For ScAlO3 (R3c), we seek the biaxial strain in the (0001) plane that brings the minimum direct gap to 4.91 eV, allowing a deviation of 0.01 eV. The values come from CP2K calculations with PBE. The structures used here are those obtained from a preceding relaxation with PBEsol. Calculations are available at -1.6, -0.8, 0, +0.8 and +1.6 % and at no other settings.

The first run, at 0 %, gives 4.87 eV. Too low as it stands, the result leaves open which direction to take, so a second calculation follows at +1.6 %. It yields 4.75 eV.

A straight line through the last two runs reaches the target at about -0.53 %. The nearest available setting is -0.8 %, which gives 4.91 eV. That is close enough to the target of 4.91 eV, so no further run is needed.

Gathered here, in the order of their execution, are all the runs described in this section.

```
strain (%)  minimum direct gap (eV)
0                              4.87
1.6                            4.75
-0.8                           4.91
```